We seek the strain along [1-100] under uniaxial stress at which SnSe2 (CdI2 type) has a band gap of 0.898 eV, to within 0.009 eV. The answer comes from r2SCAN+D3(BJ) calculations run in the unnamed plane-wave code. No settings other than 0, +0.75, +1.5 and +2.25 % can be run.

At 0 %, the first calculation gives 0.924 eV. The first run used an extreme setting, and its value was too high. Only settings on one side therefore remain. The next run uses +1.5 %. It gives 0.833 eV. The last two runs define a straight line that meets the target at roughly +0.43 %. The setting +0.75 % lies closest to this. It gives 0.879 eV. The settings 0 % and +0.75 % are neighbours, and their results enclose the target of 0.898 eV. Both fall outside the tolerance. Of the two, +0.75 % is closer, with 0.879 eV. The target would be reached at about +0.43 % on a straight line between them.